At which biaxial strain in the (100) plane does SiO2 (rutile) have a density of 4.24 g/cm³? We accept a deviation of 0.01 g/cm³. The calculations use PBE+D4 in CP2K. Only the settings -2, -1, 0, +1 and +2 % can be used for the runs.

The search starts at 0 %, with a result of 4.20 g/cm³.

The current value is too low. Because stretching a crystal usually lowers its density, the next setting is -2 %. This run gives 4.29 g/cm³.

From the last two runs, a straight line points to about -0.9 %. We use -1 %, the nearest available setting. The result is 4.24 g/cm³.

This is within the tolerance, so the search ends.